### Finding the pressure that gives BP (wurtzite) a chosen band gap

At which pressure does the band gap of BP (wurtzite) reach 0.76 eV, within 0.01 eV? Calculations with PBEsol in VASP answer this. Calculations are available only at the following settings: 0, 2, 4 and 8 GPa.

Our starting point is 0 GPa, which gives 0.82 eV. Since the first run already sat at one end of the range of settings and its value was too high, the remaining candidates all lie on one side of it. Of these, 2 GPa comes next, and it gives 0.76 eV. This lies close enough to the target, and we stop here.